## Selecting from crystals that contain palladium by mean nearest-neighbour distance

The aim is to find which of 12 crystals that contain palladium has a mean nearest-neighbour distance of 1.935 Å, to within 0.040 Å. The mean nearest-neighbour distance is calculated for one candidate at a time with PET-MAD-S 1.6 in UPET 0.3.1. The candidates are listed below with their mean atomic mass, which is already known.

| candidate | structure | mean atomic mass (u) |
|---|---|---|
| Pd2NCl | P4_2 | 65.6 |
| CdPdSi | Fmmm | 82.3 |
| SrPdO2 | P4/mmm | 56.5 |
| Co3Pd2PtO6 | C2/m | 56.7 |
| Na2PdH2 | I4/mmm | 30.9 |
| CaPd2 | cubic Laves | 84.3 |
| PdPt3Mo2 | Pmm2 | 147.3 |
| Pd2Pt4Ge3 | Amm2 | 134.6 |
| Ag3Pd3Sn2 | Pmm2 | 110.0 |
| Zn2Cu3Pd | P-3m1 | 71.3 |
| LiPd2Sn | Heusler | 84.6 |
| Pd2TeSeS2 | Pc | 80.6 |

For crystals that contain palladium, previous results suggest that the mean nearest-neighbour distance is mostly larger when the mean atomic mass is higher, and the candidates are chosen with this in mind.

1. Starting with PdPt3Mo2, the result is 2.727 Å.
2. As the result is too high, the search moves to a lower mean atomic mass, choosing Zn2Cu3Pd (71.3 u). This gives 2.509 Å.
3. This is too high, so a crystal with a lower mean atomic mass is tried next: Na2PdH2, whose mean atomic mass is 30.9 u. It gives 1.946 Å.

With 1.946 Å, Na2PdH2 meets the target of 1.935 Å. This required three runs in all.